Which strain along [100] under uniaxial stress gives Si2GeSn2 (Imm2) a mean nearest-neighbour distance of 2.5182 Å? A result within 0.0010 Å counts as a hit. Runs are made with r2SCAN in the unnamed plane-wave code. The runs are limited to -1.2, 0, +1.2 and +2.4 %.

A first run at 0 % gives 2.5098 Å. So far the result is too low. Since stretching a crystal usually moves its atoms apart, we move to +2.4 %. The result is 2.5265 Å. A linear estimate from the last two runs points to about +1.2 %. We take the nearest setting, +1.2 %. The result is 2.5187 Å. This value is close enough to the target. No further runs are needed.